This example shows how to search for the pressure that brings the lattice parameter c of TaAgW3 (Cm) to 2.709 Å, within 0.001 Å. Each run is an r2SCAN calculation in VASP 6.6.1. Each calculation has to use one of the settings listed here: 0, 2.5, 5 and 7.5 GPa.

A first run at 0 GPa returns 2.717 Å. With the value currently too high, we can use the fact that pressure usually shortens the lattice parameters. This points us to 5 GPa, which gives 2.700 Å. A straight line through the last two runs reaches the target at about 2.4 GPa. The nearest setting available is 2.5 GPa, which gives 2.709 Å. That is close enough to the target of 2.709 Å, and we can stop.